At which pressure does the lattice parameter b of TaNbAl6 (C2/m) come to 3.7590 Å, within 0.0030 Å? We determine this with MACE-MPA-0 in MACE 0.3.16. The available settings are 0, 2, 4 and 8 GPa, and no others.

The first run, at 0 GPa, gives 3.7801 Å. The current result is too high. It is known that pressure usually shortens the lattice parameters. The search accordingly steps to 4 GPa, where the value becomes 3.7506 Å. The last two runs, joined by a straight line, point to about 2.9 GPa. At 2 GPa, the nearest available setting, the result is 3.7649 Å. Since 2 GPa and 4 GPa are adjacent settings whose results lie on either side of 3.7590 Å, and neither lies within the tolerance, the search stops here. It reports 2 GPa as the closest, with 3.7649 Å, and estimates from a straight line that the target corresponds to about 2.8 GPa.